Finding the strain along [111] under uniaxial stress that gives ZnS (zinc blende) a chosen minimum direct gap

My aim was to find the strain along [111] under uniaxial stress for which the minimum direct gap of ZnS (zinc blende) comes to 3.12 eV with an accuracy of 0.01 eV. I did this with HSE06 in PySCF. The atomic positions and cell shapes come from a relaxation that I had done before with PBEsol. I could only run the calculations at 0, +0.8, +1.6 and +2.4 %.

I began with a run at 0 %, which gave 3.16 eV.

The starting setting was already at the limit of the range, and the value was too high, so only one direction was left to search. The run with +1.6 % gave 3.07 eV.

The straight line through the two most recent points meets the target at about +0.71 %, so I chose +0.8 % as the nearest possible setting. This gave 3.12 eV.

Since this lies within the tolerance, I took it as the final result and stopped.

I have collected every run in the following table, keeping the order in which they were done.

| strain (%) | minimum direct gap (eV) |
|---|---|
| 0 | 3.16 |
| 1.6 | 3.07 |
| 0.8 | 3.12 |